The density of crystals of space group R-3m and the selection of a candidate

Among 13 crystals of space group R-3m, the aim is to find one with a density of 9.7 g/cm³, within 0.4 g/cm³, calculating one candidate at a time with PET-OMat-S in UPET. Already known for all candidates, the mean atomic mass is collected in the table below.

| candidate | mean atomic mass (u) |
|---|---|
| LiYSe2 | 63 |
| Al3Ag | 47 |
| MnAl2Pt4Ru | 124 |
| CoRuMo4 | 91 |
| CdNiO2 | 51 |
| PdSn | 113 |
| Al2Ni5Pt | 68 |
| InAgS2 | 72 |
| Sc2Al2InN5 | 33 |
| MnW | 119 |
| Nb2W3Mo3 | 128 |
| Ga2FePt4Re | 145 |
| TiNbC2 | 41 |

As earlier results for crystals of space group R-3m show, those with a higher mean atomic mass tend to have a higher density, which serves as a guide in choosing candidates. A first calculation for CoRuMo4 yields 9.2 g/cm³. The result is too low, so the next candidate should have a higher mean atomic mass: PdSn, at 113 u, which gives 9.5 g/cm³. Here the tolerance is met, and this crystal is the one that was looked for.